Here the candidates are 10 crystals with the rock-salt structure, and the target is a minimum direct gap of 2.0 eV within 0.2 eV. We compute it with rVV10 in the unnamed code for one crystal at a time. Previous calculations have already given the volume per atom of all candidates, summarised below.

```json
[
  {"candidate": "CaO", "volume per atom (Å³)": 14.1},
  {"candidate": "BN", "volume per atom (Å³)": 5.5},
  {"candidate": "MgO", "volume per atom (Å³)": 9.6},
  {"candidate": "TlF", "volume per atom (Å³)": 21.9},
  {"candidate": "InF", "volume per atom (Å³)": 21.1},
  {"candidate": "PbTe", "volume per atom (Å³)": 35.9},
  {"candidate": "GeTe", "volume per atom (Å³)": 28.3},
  {"candidate": "PbSe", "volume per atom (Å³)": 30.4},
  {"candidate": "PbS", "volume per atom (Å³)": 27.4},
  {"candidate": "CsF", "volume per atom (Å³)": 26.8}
]
```

In earlier work on crystals with the rock-salt structure, crystals with a larger volume per atom mostly had a smaller minimum direct gap. We rely on this trend, within crystals with the rock-salt structure, to pick the next candidate.

We start with PbTe and obtain 0.8 eV.

The result is below target, so PbSe, with a smaller volume per atom of 30.4 Å³, is next. It gives 0.4 eV.

The result for PbSe moved away from the target, against the rule of thumb. So the volume per atom is not all that counts, and we continue the search. As the value falls short of the target, the next candidate is chosen with a smaller volume per atom. This is TlF (21.9 Å³), which yields 1.9 eV.

The search ends here, since this is the crystal we wanted.